Which share of As replaced by Sb puts the formation energy of AlGa3In2As6 (Cm) at -0.31 eV/atom, allowing 0.01 eV/atom either way? Runs with r2SCAN in GPAW 26.7.0 provide the answer. Runs were possible at a fixed set of values, namely 0, 33.3, 50, 83.3 and 100 %.

The first run, at 33.3 %, gives -0.36 eV/atom. This falls short of the target. With only one run, the right direction is unknown. A second run at 83.3 % gives -0.25 eV/atom. Following a straight line through the last two points leads to about 56 %. The nearest setting on offer is 50 %, and it yields -0.31 eV/atom. That is within the tolerance, so the search ends here.

The table below lists every run described above, in the order in which it was made.

```
share replaced (%)  formation energy (eV/atom)
33.3                                     -0.36
83.3                                     -0.25
50                                       -0.31
```